The question addressed is which share of Na replaced by Li brings the band gap of NaScNCl (R3m) to 4.74 eV, within 0.01 eV. Answers are obtained from HSE06 calculations carried out in VASP. The calculations were performed on structures that had been relaxed with PBEsol beforehand. Within this study, a crystal can be evaluated at 0, 33.3, 66.7 and 100 % only.

At 100 %, the initial calculation yields 4.85 eV. The initial calculation was made at an extreme setting and produced a value above the target. This leaves only settings on one side, and the search proceeds to 33.3 %, for which the result is 4.74 eV. The result lies within the tolerance, so the search is concluded.